**Choosing the biaxial strain in its plane for GaTe (single layer) to reach a set minimum direct gap**

We want to find the biaxial strain in its plane at which GaTe (single layer) has a minimum direct gap of 2.16 eV, allowing a tolerance of 0.03 eV. The calculations use r2SCAN in VASP 6.6.1. Only the settings -0.75, 0, +0.75 and +1.5 % were available for the runs.

The initial setting is 0 %, and it gives 2.23 eV. That result is too high. To see which direction lowers it, a second run is made at +1.5 %, giving 1.89 eV. The values at 0 % and +1.5 % lie on opposite sides of the target, so +0.75 % is chosen next. The result is 2.06 eV. Since the settings 0 % and +0.75 % are neighbours and their results bracket the target of 2.16 eV without either falling within the tolerance, no available setting satisfies the requirement. The closest is 0 %, which gives 2.23 eV. A straight-line estimate puts the target at about +0.31 %.